**Screening crystals that contain nitrogen for a given density**

Which of 11 crystals that contain nitrogen has a density of 1.8 g/cm³, within 0.2 g/cm³? The density is calculated with PBE in VASP, one candidate at a time. The table gives the mean atomic mass, already known, for every candidate.

| candidate | structure | mean atomic mass (u) |
|---|---|---|
| InBSbN | Cm | 65.35 |
| HfTiNb2N4 | P2/m | 58.52 |
| VN | P4/nmm | 32.47 |
| EuGeN2 | P3m1 | 63.15 |
| Ta3Ru3N4 | P4mm | 90.21 |
| NbMoN2 | P4/mmm | 54.22 |
| Na2LiC3N3O3 | Cm | 14.91 |
| ScGaPN | I-4m2 | 39.91 |
| In2CN | P4/mmm | 63.91 |
| Y2ScInN4 | R3m | 49.20 |
| Mn2Cd2N | Cmmm | 69.74 |

Within crystals that contain nitrogen, mean atomic mass and density mostly rise together in earlier results, with a higher mean atomic mass giving a higher density. This guides which candidate comes next.

The first calculation, for In2CN, gives 7.8 g/cm³.

The result is too high. Next is Na2LiC3N3O3, whose mean atomic mass is lower at 14.91 u, and it gives 1.8 g/cm³.

Its result matches the target of 1.8 g/cm³ within the tolerance, and the search stops after two runs.